The aim was to find the strain along [110] under uniaxial stress at which the maximum zone-centre phonon frequency without LO shift of HfO2 (P4_2/mnm) reached 777 cm⁻¹, within 1 cm⁻¹. This was done with PBEsol calculations in VASP. Runs could be performed only at 0, +1, +2 and +3 %.

Starting at 0 %, the first result was 799 cm⁻¹. Since the first run was at the limit of the range and gave too high a value, every remaining candidate lay on one side of it. The following run used +1 % and returned 790 cm⁻¹.

Drawing a straight line through the last two results placed the target near +2.4 %. The closest setting available was +2 %, and it gave 783 cm⁻¹. A straight line through the last two runs reached the target at about +2.9 %. The nearest available setting was +3 %, which gave 777 cm⁻¹. Since this fell within the tolerance, the search stopped after four runs.